At which pressure does the mean nearest-neighbour distance of YGa2 (P6/mmm) reach 2.667 Å, within 0.002 Å? We answer this with PET-OMat-S calculations in UPET. You can only run the calculation at the following settings: 0, 1, 2 and 4 GPa.

The calculation at 4 GPa comes out at 2.653 Å.

The current value is too low. We know that pressure usually brings the atoms closer together. That points to 1 GPa as the next setting, and it gives 2.675 Å.

From a straight line through the last two points, the target should lie near 2.1 GPa. The closest setting we can use is 2 GPa, and there the result is 2.666 Å.

This lies within the tolerance of the target, so no further runs are needed.

The table below lists all the runs described above, in the order in which they were made.

| pressure (GPa) | mean nearest-neighbour distance (Å) |
|---|---|
| 4 | 2.653 |
| 1 | 2.675 |
| 2 | 2.666 |